### Locating a desired effective electron mass among sheets that contain platinum

To find a crystal with an effective electron mass of 0.37 mₑ (tolerance 0.02 mₑ) among 11 sheets that contain platinum, we calculated candidates individually with PBE+D3(BJ) in VASP 6.6.1.

The band gap of each candidate, known from earlier calculations, is listed in the following table.

\begin{tabular}{lrr}
\hline
candidate & form & band gap (eV) \\
\hline
PtSnSe3S & single layer & 0.76 \\
HfPtSe3S & 4 layers & 0.33 \\
HfPtSe2S2 & single layer & 0.55 \\
HfPt3Se5S3 & single layer & 0.50 \\
PtSnSeS3 & 2 layers & 0.99 \\
Zr2PtSnS8 & single layer & 0.96 \\
Pt2Sn2SeS7 & 2 layers & 1.13 \\
PtSnSe2S2 & 3 layers & 0.57 \\
PtS2 & 5 layers & 0.32 \\
TiPt2Se4S2 & single layer & 0.55 \\
PtO2 & single layer & 1.69 \\
\hline
\end{tabular}

For sheets that contain platinum, earlier results indicate that the effective electron mass is mostly larger where the band gap is larger. This served as a guide in the search. The first candidate, HfPt3Se5S3, gives an effective electron mass of 0.52 mₑ. Next, PtS2 was chosen for its smaller band gap of 0.32 eV, since the previous value was too high. It yields 0.36 mₑ. Since its value matches the target of 0.37 mₑ within the tolerance, this crystal is the one that was looked for.